Calculations with WC in SIESTA are used to find the share of Ta replaced by V at which the lattice parameter c of Ta3NbO10 (Amm2) comes to 9.083 Å, within 0.030 Å. Only the settings 0, 33.3, 66.7 and 100 % are available for runs.

The result of the first run, at 0 %, is 9.467 Å. The search began at the edge of the available settings, where the result came out too high. This leaves one direction open, and the run with 33.3 % gives 9.267 Å. The last two results, joined by a straight line, reach the target at about 64 %. A run at 66.7 %, the nearest setting, gives 9.088 Å. The target of 9.083 Å is met at 66.7 %, with a value of 9.088 Å, after three runs.